I have 9 crystals of space group I-42m to choose from and want one with a minimum direct gap of 1.70 eV, within 0.10 eV. The minimum direct gap is calculated with TPSS in VASP, candidate by candidate. All structures come from an earlier relaxation with PBEsol.

The table below gives the mean atomic mass of each candidate, which is known in advance.

| candidate | mean atomic mass (u) |
|---|---|
| AlGa2InAs4 | 72.6 |
| LaYAl2O6 | 37.8 |
| AlGa2InP4 | 50.6 |
| Zn3BeO4 | 33.6 |
| LaLuAl2O6 | 46.4 |
| BaSrZr2O6 | 50.3 |
| LaScAl2O6 | 33.4 |
| LaAl2BiO6 | 49.8 |
| In2CdSe4 | 94.0 |

Within crystals of space group I-42m, the earlier data show that a higher mean atomic mass usually means a smaller minimum direct gap. This guides which crystal I look at next. For BaSrZr2O6, the first crystal I calculate, the result is 3.72 eV. To bring the value down, I go to a crystal with a higher mean atomic mass: AlGa2InAs4 (72.6 u). It gives 0.69 eV. Since the value is too low, I choose a crystal with a lower mean atomic mass, namely AlGa2InP4 at 50.6 u. Its result is 1.70 eV. This crystal meets the requirement, so no further candidates need to be checked.